Target: a band gap of 0.6 eV ± 0.1 eV, sought among 10 crystals that contain indium. Each candidate is a separate revPBE calculation in VASP 6.6.1. The calculations use structures previously relaxed with a different method, PBEsol. The mean atomic mass of each candidate is already known and is listed below.

| candidate | mean atomic mass (u) |
|---|---|
| InNi6SnBiSb (Pmm2) | 91.6 |
| AlGaInAs3 (Pm) | 72.7 |
| AlGaInAs3 (Pc) | 72.7 |
| Ga2InSb2As (P3m1) | 95.5 |
| Sc2GaIn2N5 (R3m) | 45.9 |
| GaInO3 (R-3) | 46.5 |
| Sc2GaInO6 (R3) | 37.0 |
| Ga2InSb2N (P3m1) | 85.3 |
| AlIn2As3 (P3m1) | 80.2 |
| In2O3 (R-3c) | 55.5 |

Among crystals that contain indium, a higher mean atomic mass has mostly gone with a smaller band gap in earlier results. The search used this as a guide.

First candidate: Ga2InSb2N, 0.0 eV. To bring the value up, a candidate with a lower mean atomic mass is needed. AlGaInAs3 (Pc), whose mean atomic mass is 72.7 u, gives 0.6 eV. As this is close enough to the target of 0.6 eV, no further crystals were examined.